Search over pressure for the target minimum optical phonon frequency of MoS2 (P6_3/mmc)

The task is to determine the pressure that brings the minimum optical phonon frequency of MoS2 (P6_3/mmc) to 43.1 cm⁻¹ within 0.8 cm⁻¹. All runs use rev-vdW-DF2 in Quantum ESPRESSO. The accessible settings are limited to 0, 1.5, 3 and 4.5 GPa.

The search starts at 4.5 GPa, which gives 47.0 cm⁻¹. First run at an extreme setting: value too high. Remaining settings are all on one side. Next run: 1.5 GPa, result 38.0 cm⁻¹. The last two runs, joined by a straight line, give an estimate of about 3.2 GPa. The next run is at 3 GPa, the nearest setting available, and gives 42.9 cm⁻¹. The target of 43.1 cm⁻¹ is met within tolerance, and the search stops here.